Finding the thickness of a film with (110) faces that gives Ti4CN3 (P4/mmm) a chosen work function

Calculations with PBE in VASP 6.6.1 are used to find out at which thickness of a film with (110) faces the work function of Ti4CN3 (P4/mmm) equals 3.124 eV, within 0.009 eV. Only the following settings are available for runs: 4.3, 6.4, 8.5 and 10.7 Å.

The run at 8.5 Å comes first and gives 3.153 eV.

The first value lies above the target. To learn which way to move, we add a run at 10.7 Å, giving 3.155 eV.

That step led away from the target, so we go to the other side, to 4.3 Å, and find 2.875 eV.

We now know the target lies between 4.3 Å and 8.5 Å. So we choose 6.4 Å and obtain 3.130 eV.

This result is close enough to the target of 3.124 eV, and we stop here after four runs.